At which biaxial strain in the (0001) plane does GaAl3As4 (R3m) attain a volume per atom of 21.8 Å³ (tolerance 0.1 Å³)? This is addressed with PBEsol calculations performed in VASP. Calculations are available only at the following settings: -3, -2, -1 and 0 %.

Starting at 0 %, the calculation returns 22.9 Å³. The result so far is too high. Given that stretching a crystal usually gives it more volume, -2 % is chosen next and yields 22.2 Å³. A straight line through the last two runs reaches the target at about -3.1 %. The nearest available setting, -3 %, gives 21.9 Å³. As this is within tolerance of the target value, no further runs are needed.